Among 9 crystals of space group Pnma, we look for one whose effective hole mass is 3.56 mₑ, give or take 0.10 mₑ, using r2SCAN+rVV10 in the unnamed code to calculate one candidate after another. From earlier calculations, the minimum direct gap of each candidate is already known:

```
candidate,minimum direct gap (eV)
CS2,3.229
SnTeO4,2.173
Se2C,2.393
Te2C,1.065
SnSeO4,3.531
GeS,1.270
CO2,7.344
Sc2Se3,0.436
AsPO4,5.527
```

Among crystals of space group Pnma, a larger minimum direct gap has mostly gone with a larger effective hole mass in earlier results, and the search uses this to pick candidates.

Calculated first, CS2 yields an effective hole mass of 1.53 mₑ. The result is too low. Aiming higher, we pick a candidate with a larger minimum direct gap, namely CO2 with 7.344 eV, and obtain 3.53 mₑ. This is the crystal the search was looking for, found after two runs.